I wanted to find the biaxial strain in the (11-20) plane at which YAgO2 (P6_3/mmc) has a mean nearest-neighbour distance of 2.077 Å, give or take 0.001 Å, and used PET-OMAD-S in UPET to get there. For this I'm restricted to runs at -1.5, -1, -0.5 and 0 %.

I started at 0 % and got 2.093 Å. At this point the value is too high. Since stretching a crystal usually moves its atoms apart, I moved to -1 %, which gave 2.077 Å. That falls inside the tolerance, and the search took two runs in total.